# Finding a crystal with a chosen ionisation energy among sheets that contain bismuth

Out of 12 sheets that contain bismuth, we look for one with an ionisation energy of 5.278 eV, within 0.030 eV, and compute the ionisation energy one candidate at a time with LDA in PySCF. We take the crystal structures as relaxed beforehand with PBE+D3(BJ), and compute everything here on top of them. The table below collects the band gap of each candidate, as earlier calculations give it.

```
candidate                             form  band gap (eV)
Bi4Te3S3                      single layer           0.43
Bi4Te4SeS                     single layer           0.90
BiSb3Te2Se4                   single layer           0.80
BiSbSe3               parallel, Se over Se           0.45
Bi2Te3       parallel, Te over a deeper Te           0.53
BiSb3Te4Se2                   single layer           0.69
Bi2Sb2Te5Se                       2 layers           0.43
Bi2S3                             2 layers           1.16
BiI3                          single layer           2.43
Bi3SbTe6                          3 layers           0.38
BiSb3Te6                      single layer           0.78
Bi4AsTe4Cl                    single layer           0.21
```

Here the band gap helps us. For sheets that contain bismuth, earlier results show that a larger band gap mostly means a higher ionisation energy, so we pick candidates accordingly.

We try Bi2Sb2Te5Se first and find 5.174 eV. That lands too low. We choose Bi2Te3, which has a larger band gap of 0.53 eV, and get 5.194 eV. That is too low, so we pick a crystal with a larger band gap: BiSb3Te6, at 0.78 eV, which gives 5.285 eV. That matches what we want, so this crystal is our answer.